For CoNiRuSi6 (P3m1), I want to know at which biaxial strain in the (0001) plane the strain normal to the plane equals 0.77 % to within 0.20 %. I run UPET 0.3.1 with PET-OMat-S at a series of settings to find out. I have set up calculations at -1.5, -0.75, +0.75 and +1.5 % only. Settings between these values are not possible.

My first calculation was at +0.75 %. The result is -0.87 %.

The value so far was too low. Since a crystal that is stretched in a plane usually gets thinner across it, I moved to -0.75 %, on the side this points to, and obtained 0.90 %. This is within the tolerance, so I stopped the search after two runs.